This section records a search among 8 crystals of space group Pmm2 that contain oxygen for one with a shear modulus of 90 GPa, with a tolerance of 3 GPa. Candidates are calculated one after another with LDA using VASP. The following table lists the formation energy of the candidates, drawn from calculations carried out earlier.

```
candidate   formation energy (eV/atom)
SrZr2PbO6                      -3.2504
NaLaTi2O6                      -3.4558
MgZn2CdO4                      -1.8905
BaZr2PbO6                      -3.2582
BaSrHfTiO6                     -3.6645
BaSrZrTiO6                     -3.6115
LiInTeO                        -1.0680
BaSrTiSnO6                     -3.0784
```

Among crystals of space group Pmm2 that contain oxygen, a higher formation energy has mostly gone with a lower shear modulus in earlier results, and the choice of candidates is guided by this.

The search starts with SrZr2PbO6, which gives 63 GPa. The result is below the target, which points to a crystal with a lower formation energy. BaSrHfTiO6, whose formation energy is -3.6645 eV/atom, gives 101 GPa. On a straight line through the two latest results, the target corresponds to a formation energy of about -3.5446 eV/atom. Among the remaining candidates BaSrZrTiO6 is nearest, with -3.6115 eV/atom. Its value is 90 GPa. The crystal sought has therefore been found, after three runs.